Dependence of the product of resistivity and mean free path of Ba2N (R-3m) on biaxial strain in the (0001) plane

For Ba2N (R-3m), the biaxial strain in the (0001) plane is sought that gives a product of resistivity and mean free path of 30.52 ×10⁻¹⁶ Ω m² to within 0.20 ×10⁻¹⁶ Ω m². Each setting is evaluated with PBEsol in the unnamed code. Calculations are available only at 0, +1, +2 and +3 %, so the question can be answered only for these settings.

At +3 %, the initial calculation yields 32.67 ×10⁻¹⁶ Ω m².

Because the opening run at the extreme end of the range already produced a value above the target, the search could move in one direction only. At +1 % the result was 30.43 ×10⁻¹⁶ Ω m². This lies within the tolerance, and the search ends.